Setting the mean nearest-neighbour distance of SiGeSn2O8 (Cmm2) by strain along [001] under uniaxial stress

At which strain along [001] under uniaxial stress does the mean nearest-neighbour distance of SiGeSn2O8 (Cmm2) reach 1.8756 Å, within 0.0010 Å? PBE+D3(BJ) calculations in CP2K 2026.2 answer this. No setting other than -4.5, -3, -1.5 and 0 % can be run.

Run one, at 0 %: 1.8865 Å. So far the result is too high. Because stretching a crystal usually moves its atoms apart, the search moves to −3 %. The result there is 1.8726 Å. The target lies between the results at −3 % and 0 %, so the next run is at −1.5 %. It gives 1.8797 Å. No available setting reaches 1.8756 Å within tolerance. The target lies between the results for −3 % and −1.5 %, and −3 % is the closer, at 1.8726 Å. A linear estimate places the target at about −2.4 %.